This search runs through 8 films with (101) faces one by one. It stops at an ionisation energy of 7.018 eV, within 0.090 eV. All calculations use r2SCAN in the unnamed plane-wave code.

Earlier calculations supply the mean nearest-neighbour distance for each candidate. The table below gives them.

```
candidate,crystal structure,film,mean nearest-neighbour distance (Å)
MgTaNbO6(101),P-42_1m,8.4 Å,1.8958
CaWO4(101),I4_1/a,4.7 Å,1.8525
CO2(101),P4_12_12,9.9 Å,1.2992
BaAlGeF(101),P4/nmm,11.6 Å,2.5483
ScVO4(101),I4_1/a,8.8 Å,1.7726
SiO2(101),P4_12_12,8.2 Å,1.6228
HfO2(101),P4_2/nmc,11.7 Å,2.0587
BeO(101),P4_2/mnm,4.6 Å,1.5181
```

Earlier results cover films with (101) faces. In these, the ionisation energy is mostly lower where the mean nearest-neighbour distance is larger. The search uses this as a guide.

First up: BeO(101), with a calculated ionisation energy of 7.451 eV. The result exceeds the target. So the search moves to a larger mean nearest-neighbour distance, picking SiO2(101) (1.6228 Å). The result is 8.982 eV. The result for SiO2(101) moved away from the target. This goes against the rule of thumb. The mean nearest-neighbour distance alone does not decide the outcome. I need a lower value, so I go to a crystal with a larger mean nearest-neighbour distance. For MgTaNbO6(101), with 1.8958 Å, I get 8.098 eV. That is too high. The next candidate has a larger mean nearest-neighbour distance: HfO2(101), at 2.0587 Å. It gives 7.045 eV. This is the crystal that was looked for. The search took four runs.